The aim is to find the biaxial strain in the (001) plane at which the mean nearest-neighbour distance of GePb5O8 (P-1) reaches 2.0504 Å, within 0.0007 Å. This is determined from r2SCAN+rVV10 calculations in VASP 6.6.1. Only the following settings can be computed: -2, -1, 0, +1 and +2 %.

The first run, at 0 %, gives 2.0428 Å.

The next run uses +2 % and gives 2.0504 Å. It was chosen because the value so far is too low and stretching a crystal usually moves its atoms apart.

With this result the target of 2.0504 Å is met within the tolerance, after two runs in total.